At which pressure does the lattice parameter c of Be4I5Br3 (P1) come to 8.166 Å, within 0.010 Å? The following runs with PET-MAD-S 1.6+D3(BJ) in UPET settle this. The workflow can run calculations only at 0, 0.5, 1 and 1.5 GPa.

The search begins with a run at 0 GPa, which gives 8.290 Å.

The next run uses 0.5 GPa. It was chosen because the value so far is too high and because pressure usually shortens the lattice parameters. The result is 8.170 Å.

This meets the target within the tolerance, and the search is complete after two runs.